## Zn2GeSnO6 (C2/m): the strain along [001] under uniaxial stress required for a prescribed volume per atom

The aim was to find the strain along [001] under uniaxial stress that brings the volume per atom of Zn2GeSnO6 (C2/m) to 11.50 Å³, within a tolerance of 0.02 Å³, on the basis of r2SCAN calculations carried out in VASP 6.6.1. Runs can be carried out only at -2, -1, 0, +1 and +2 %, with no intermediate settings.

Starting at +2 %, we obtain 11.58 Å³.

It is known that stretching a crystal usually gives it more volume. As the value reached so far is too high, the search moves to the side this points to, where +1 % gives 11.50 Å³. With this result inside the tolerance, the search stops, having taken two runs in total.